This record follows a search for the biaxial strain in the (11-20) plane that brings the volume per atom of HfMoN2 (P-6m2) to 11.4 Å³, within 0.1 Å³. All runs used PBE in VASP. Results can be looked up for the settings -1.2, 0, +1.2 and +2.4 %, but not for any intermediate setting.

The first run, at 0 %, gives 11.0 Å³. Given that the value is too low and that stretching a crystal usually gives it more volume, the appropriate next setting is +1.2 %. It yields 11.2 Å³. Drawing a straight line through the last two results, we expect the target at about +2.4 %. The run at +2.4 %, the nearest setting we can use, gives 11.4 Å³. At +2.4 % we get 11.4 Å³, which is close enough to 11.4 Å³. The search is finished after three runs.